To find the biaxial strain in the (001) plane at which HfWO4 (P2_1) had a density of 11.03 g/cm³, within 0.03 g/cm³, a series of PET-MAD-S 1.6 calculations was run in UPET. Runs were possible at -1.5, 0, +1.5 and +3 % and at no intermediate or further settings.

The search began at 0 %, which gave 10.86 g/cm³.

At this stage the result was too low. It is known that stretching a crystal usually lowers its density, so the search moved to -1.5 %. There the value was 11.04 g/cm³.

The search was therefore finished, having reached 11.03 g/cm³ within the tolerance.